**Selecting among crystals that contain lead by formation energy**

Which of 11 crystals that contain lead reaches a formation energy of -2.0797 eV/atom, within 0.0900 eV/atom? Candidates are calculated one after another with PBEsol in VASP 6.6.1.

The table lists the volume per atom of every candidate, taken from earlier calculations.

| candidate | structure | volume per atom (Å³) |
|---|---|---|
| Mg2Hg2Ge3PbAs8 | C2 | 26.0 |
| Pd2Pb3 | P-3m1 | 23.1 |
| NbPb2O4 | I4/mmm | 14.8 |
| NbPb2PO6 | Pmm2 | 13.9 |
| Y2MnIrPb2 | P-4m2 | 22.8 |
| Pd3Pb | Cu3Au type | 16.5 |
| CdPbTe2O6 | Pm | 16.1 |
| NbAlPb2O6 | Fm-3m | 12.0 |
| Ba2TaPbO6 | P4/mmm | 15.3 |
| Si4Ge2PbC3 | P3m1 | 14.9 |
| SnPb3Te4 | Pm-3m | 32.8 |

Earlier results for crystals that contain lead mostly pair a larger volume per atom with a higher formation energy. The next candidate is chosen on that basis. The search starts with Pd2Pb3: formation energy is -0.1448 eV/atom. NbAlPb2O6 follows, chosen for its smaller volume per atom of 12.0 Å³. Result: -2.2620 eV/atom. A straight-line estimate gives a volume per atom of about 13.0 Å³. Of the remaining candidates, NbPb2PO6 at 13.9 Å³ is nearest. Result: -1.7670 eV/atom. The search rule, applied to the data collected, narrows the required volume per atom to between 12.0 Å³ and 13.9 Å³. None of the candidates still untested lies inside these limits. NbAlPb2O6 came closest, with -2.2620 eV/atom. The search is therefore stopped without a crystal that meets the target of -2.0797 eV/atom.